**Matching a wanted electron affinity within films with (010) faces**

Among 8 films with (010) faces, we are looking for an electron affinity of 1.103 eV, within 0.100 eV, calculating one candidate after another with PBE in VASP 6.6.1. We already have the band gap for all candidates from earlier work, as follows.

| candidate | crystal structure | film | band gap (eV) |
|---|---|---|---|
| ZnAs(010) | Pbca | 11.0 Å | 0.7 |
| LaBO3(010) | P2_1/m | 10.3 Å | 3.8 |
| ScAlN2(010) | Cm | 15.2 Å | 2.5 |
| Ga3InAs4(010) | Cm | 6.2 Å | 0.9 |
| Sn3Te2(010) | P2_1/m | 6.0 Å | 0.2 |
| Mg4Te3Se(010) | Cm | 11.3 Å | 2.5 |
| ZrTiS4(010) | P2_1/m | 7.5 Å | 1.1 |
| BaF2(010) | Pnma | 6.2 Å | 5.6 |

Earlier results for films with (010) faces show that those with a larger band gap mostly have a smaller electron affinity. We use this to guide the choice.

1. Starting with LaBO3(010), we get an electron affinity of 2.605 eV.
2. The result is above the target, so the next pick has a larger band gap. That is BaF2(010), with 5.6 eV, and it gives 1.058 eV.

That matches the target of 1.103 eV, so this crystal is our answer and the search is done.